Which of 12 crystals that contain sulfur has an effective hole mass of 0.53 mₑ, within 0.01 mₑ? The effective hole mass is calculated with PBEsol+D3(BJ) in GPAW 26.7.0 for one candidate at a time.

The minimum direct gap of every candidate is known from previous calculations and is collected in the following table.

| candidate | minimum direct gap (eV) |
|---|---|
| Ga2Cu2TeS3 (C2) | 0.64 |
| ZnHgS2 (P-4m2) | 0.57 |
| Li2Ga2TeS3 (C2) | 2.53 |
| GaInS2 (R3m) | 0.97 |
| Al2SeS (P6_3mc) | 2.19 |
| Al2S3 (R3) | 2.04 |
| ZnHgS2 (R3m) | 0.44 |
| MgZn2SeS2 (P3m1) | 1.85 |
| Zn2CdSeS2 (P3m1) | 1.33 |
| GaInS2 (P-6m2) | 0.99 |
| BeHgS2 (R3m) | 0.85 |
| Ga2SeS (P6_3mc) | 1.19 |

Among crystals that contain sulfur, a larger minimum direct gap has mostly gone together with a larger effective hole mass in earlier results, and the choice of candidates follows this trend.

For Al2SeS, the first candidate, the calculated effective hole mass is 0.43 mₑ.

Too low a result calls for a larger minimum direct gap. The choice falls on Li2Ga2TeS3, whose minimum direct gap is 2.53 eV, and it gives 0.53 mₑ.

This crystal meets the target, and the search ends after two runs.